Which of 10 crystals of space group R3m that contain tin has a density of states near the Fermi level of 0.32 states/eV per atom, within 0.01 states/eV per atom? We answer this by calculating the density of states near the Fermi level of one candidate after another with PBE in CP2K. All structures used here were relaxed beforehand with PBEsol.

For each candidate, the mean atomic mass is available in advance, as listed below.

```
candidate    mean atomic mass (u)
HfWSnC                        123
Cd2Sn2C3                       71
Si3GeSn4                       79
Cu3AgPd2Sn2                    94
Ag2Sn2C3                       70
Si7Sn3                         55
Ge5Sn4C                        85
Si4Ge5Sn                       59
CdSnSb2                       119
Si4GeSn5                       78
```

For crystals of space group R3m that contain tin, earlier results indicate that the density of states near the Fermi level is mostly higher where the mean atomic mass is higher. This trend guides the search.

We start with Cd2Sn2C3, which gives 0.20 states/eV per atom.

Being below the target, the result calls for a higher mean atomic mass. The next candidate, Cu3AgPd2Sn2 at 94 u, gives 0.33 states/eV per atom.

This crystal is therefore the one sought, found after two runs.